This report covers a search for the biaxial strain in the (001) plane that gives Zr2Ag (I4/mmm) a density of 7.43 g/cm³ within 0.01 g/cm³, based on PET-OMat-S calculations in UPET 0.3.1. No settings other than -0.75, 0, +0.75 and +1.5 % can be run.

The first run, at 0 %, gives 7.47 g/cm³. The result so far is too high, and stretching a crystal usually lowers its density. On that basis the search continues with +0.75 %, which returns 7.43 g/cm³. The search ends here, since the result is close enough to the target. Total: two runs.